Which biaxial strain in the (11-20) plane gives CaZn2P2 (P-3m1) a density of 4.32 g/cm³, within 0.01 g/cm³? Calculations with PET-OMAD-S+D3(BJ) in UPET 0.3.1 will tell us. Before guessing, remember that the setting can only be -1.5, -0.75, 0, +0.75 and +1.5 %, because those are the runs we are able to do.

Starting with 0 %, the result is 4.36 g/cm³. With the value too high, and given that stretching a crystal usually lowers its density, the next setting to try is +1.5 %. It gives 4.27 g/cm³.

Drawing a straight line through these two points, the target falls at roughly +0.67 %. We go to +0.75 %, the closest setting we can use, and get 4.32 g/cm³. That is within the tolerance, so we stop.